Search over 12 crystals that contain zirconium for a density of states near the Fermi level of 0.79 states/eV per atom, within 0.04 states/eV per atom. One PBEsol calculation per candidate, run in VASP 6.6.1. Known mean nearest-neighbour distances of the candidates, from earlier calculations:

| candidate | structure | mean nearest-neighbour distance (Å) |
|---|---|---|
| ZrRuPb2O6 | I4mm | 2.110 |
| Zr2TaVSi4 | Pmm2 | 2.632 |
| DyZrHf2 | Pmm2 | 3.137 |
| Zr3Ag | Cu3Au type | 3.072 |
| ZrHfV2N4 | P4/mmm | 2.160 |
| ZrNb4N5 | R-3m | 2.196 |
| ZrNbN2 | Pmm2 | 2.230 |
| ZrNiSi2Ge2 | C2 | 2.615 |
| ZrTi2PbO6 | I-42m | 2.073 |
| Zr3Zn | Pmm2 | 2.985 |
| ZrSe | rock salt | 2.708 |
| ZrNb4C2N3 | R3m | 2.202 |

Among crystals that contain zirconium, a larger mean nearest-neighbour distance has mostly gone with a higher density of states near the Fermi level in earlier results. The search uses this to pick candidates.

Starting with ZrNb4C2N3: 0.40 states/eV per atom. Too low, so a crystal with a larger mean nearest-neighbour distance is next: ZrNiSi2Ge2 (mean nearest-neighbour distance 2.615 Å). It gives 0.56 states/eV per atom. Below target. Next is Zr2TaVSi4, with a larger mean nearest-neighbour distance of 2.632 Å: 0.66 states/eV per atom. The result is too low. Moving to a larger mean nearest-neighbour distance, ZrSe at 2.708 Å gives 0.78 states/eV per atom. That is within the tolerance around the target of 0.79 states/eV per atom, so this crystal is the answer. The search took four runs.